Which of 10 crystals that contain cobalt has a density of states near the Fermi level of 0.611 states/eV per atom, within 0.040 states/eV per atom? This was determined by calculating the density of states near the Fermi level of one candidate at a time in FLEUR MaX-R8.1 with LDA. The crystal structures had been relaxed beforehand with PBEsol, a different method from the one used here. For each candidate, the mean atomic mass is already available:

| candidate | mean atomic mass (u) |
|---|---|
| MnCoO3 (R-3) | 32.4 |
| Al3CoCu2 (P4/mmm) | 44.5 |
| CoMo3 (Pm-3n) | 86.7 |
| MnCo2Si (Heusler) | 50.2 |
| Fe6CoPt (P4/mmm) | 73.6 |
| Co2GeP (P-6m2) | 55.4 |
| Co2PdSi6 (P-3m1) | 43.6 |
| Co2RuSi (Heusler) | 61.8 |
| Co3Ni2Pd3 (Pmm2) | 76.7 |
| Li2CoGeO4 (P2/m) | 26.2 |

Previous results on crystals that contain cobalt were used as a guide. For these, a higher mean atomic mass has mostly been accompanied by a higher density of states near the Fermi level. Li2CoGeO4 was calculated first and gives 0.450 states/eV per atom. The value is too low. A candidate with a higher mean atomic mass, MnCoO3 at 32.4 u, was calculated next and yields 0.601 states/eV per atom. The search therefore stops here, since this is the crystal that was sought.